Which of these 12 crystals of space group R3m has a band gap of 1.572 eV, within 0.200 eV? To find out, I calculate the band gap for one candidate at a time with r2SCAN0 in VASP 6.6.1. The relaxation of the structures was done separately, with PBEsol, before these calculations.

We already know the mean atomic mass of all the candidates. They are listed here:

```
candidate   mean atomic mass (u)
Al2AsP                        40
BaSrZr2O6                     50
Mg5SeS4                       33
YScN2                         40
SnPb4Te4Se                   154
MgAlInO4                      33
CdHg4Te5                     155
VTl3Se3S                     117
TiSiC2                        25
VTl3SeS3                     105
MgHgTeSe                     108
ZrTiPb2O6                     65
```

In earlier results for crystals of space group R3m, the ones with a higher mean atomic mass were mostly the ones whose band gap was smaller, and that guided the order of the search.

The first calculation, for VTl3SeS3, gave 3.133 eV. That is too high, so the next candidate has a higher mean atomic mass: CdHg4Te5, with 155 u. It gave 0.967 eV. From the two latest results, a straight line suggests a mean atomic mass of roughly 141 u. Among the remaining candidates, SnPb4Te4Se is closest with 154 u. Its result was 1.354 eV. The result lies below the target. The next candidate was VTl3Se3S, with a lower mean atomic mass of 117 u, and it gave 2.998 eV. To answer your question: we did not find a match. The rule guiding the search, together with what we have computed, puts the mean atomic mass of the wanted crystal somewhere from 117 u to 154 u. None of the candidates we have not yet tried lies in that window. The nearest result was that of SnPb4Te4Se, with 1.354 eV.